This section asks what biaxial strain in the (001) plane brings the density of states near the Fermi level of ScHf2Nb (Pmm2) to 0.94 states/eV per atom. A tolerance of 0.01 states/eV per atom applies, and the calculations use MS2 in VASP 6.6.1. No settings other than -3, -2, -1 and 0 % can be run.

A first run at −2 % gives 0.92 states/eV per atom.
The value so far falls short of the target. To find the direction, a second run is made at −3 %, which gives 0.97 states/eV per atom.
Between −3 % and −2 % there is no further setting to try. The target of 0.94 states/eV per atom lies between their results, yet both miss the tolerance. The nearer result, 0.92 states/eV per atom, belongs to −2 %. A linear estimate puts the crossing at about −2.4 %.